Among 14 crystals of space group Fm-3m, a crystal with a maximum atomic spin moment of 6.8 μB ± 0.2 μB is sought. Candidates are calculated one after another using VASP at the PBE+U level.

The volume per atom of each candidate is known from earlier calculations and is listed below.

| candidate | volume per atom (Å³) |
|---|---|
| Ba2VNiO6 | 13.0 |
| CrInTl2F6 | 18.7 |
| Rb3GdF6 | 23.5 |
| K2NiHgF6 | 16.2 |
| KTl2FeF6 | 18.4 |
| TaFePb2O6 | 13.1 |
| Ca2VNiO6 | 11.2 |
| Cs2TlFeF6 | 20.6 |
| K3FeF6 | 17.8 |
| Cs3FeF6 | 22.3 |
| Eu6Ag23P | 22.0 |
| Rb3FeF6 | 19.7 |
| MnNi6O8 | 9.9 |
| Rb2MnAgF6 | 16.7 |

Among crystals of space group Fm-3m, a larger volume per atom has mostly been found together with a larger maximum atomic spin moment in earlier results, and the search is guided accordingly. Starting with Rb3FeF6, a value of 4.4 μB was obtained. Being below the target, the result points to a larger volume per atom. For Rb3GdF6 (volume per atom 23.5 Å³), the calculation gave 6.8 μB. This crystal reproduces 6.8 μB within the tolerance and is therefore the one that was looked for.